### Finding the biaxial strain in the (100) plane that gives AlGa4N5 (I-4m2) the wanted band gap

Goal: the biaxial strain in the (100) plane that brings the band gap of AlGa4N5 (I-4m2) to 1.998 eV, within 0.010 eV. Each run is a calculation with PBE in VASP. Runs are possible only at the following settings: -1.5, -0.75, 0, +0.75 and +1.5 %.

At 0 % the result is 1.935 eV.

That is lower than wanted. A second run at +0.75 %, to find the direction, gives 1.813 eV.

Wrong direction. The run at -0.75 %, on the other side, gives 1.975 eV.

Still short of the target in the same direction. The run at -1.5 % gives 2.005 eV.

The result is within the tolerance, so no further runs are needed. The search took four runs in total.

To reach exactly 1.998 eV, the interpolation between runs suggests about -1.325 %.